**Screening crystals of space group R3m by elastic constant C33**

Which of these 10 crystals of space group R3m has an elastic constant C33 of 76 GPa, within 9 GPa? I calculate the elastic constant C33 one candidate at a time, with PET-OMAD-S in UPET. The mean nearest-neighbour distance of every candidate is already known from earlier calculations. I list them here.

| candidate | mean nearest-neighbour distance (Å) |
|---|---|
| B5P3N2 | 1.730 |
| AlCu2Ag | 2.527 |
| GaIn3As3P | 2.547 |
| Si3GeSnC3 | 1.982 |
| AlIn4Sb3As2 | 2.679 |
| GePbSeS | 2.779 |
| Zn2Cd2Te3Se | 2.608 |
| In5As2P2N | 2.450 |
| Ca4In4SbAs3 | 2.860 |
| ZnSiSb2 | 2.576 |

Earlier results for crystals of space group R3m show that those with a larger mean nearest-neighbour distance mostly have a lower elastic constant C33. I use this to choose candidates. I start with GePbSeS. Its elastic constant C33 comes out at 57 GPa. That is below the target. Next is Zn2Cd2Te3Se, with a smaller mean nearest-neighbour distance of 2.608 Å. Result: 82 GPa. This is the crystal I was looking for.